# Finding the share of Ta replaced by V that gives TaN (WC type) a target longitudinal speed of sound

The target here is a longitudinal speed of sound of 9.46 km/s for TaN (WC type), accepted within 0.50 km/s. Runs at different values of the share of Ta replaced by V are calculated with r2SCAN in the unnamed plane-wave code until one meets it. The set of settings for which runs can be carried out is fixed to 0, 33.3, 66.7 and 100 %.

Starting at 33.3 %, the calculation returns 7.42 km/s. The value is too low. Since one run alone does not tell which direction raises it, a second run follows at 0 %, giving 6.86 km/s. The last step increased the distance to the target, so the next setting, 100 %, lies on the other side. It gives 10.72 km/s. A straight line through the last two runs reaches the target at about 67 %. The nearest available setting is 66.7 %, which gives 8.46 km/s. The search ends without a setting inside the tolerance. Between 66.7 % and 100 %, two adjacent settings, the result passes through 9.46 km/s, yet neither run is close enough. The nearer one is 66.7 %, giving 8.46 km/s, and a linear estimate puts the target at roughly 81 %.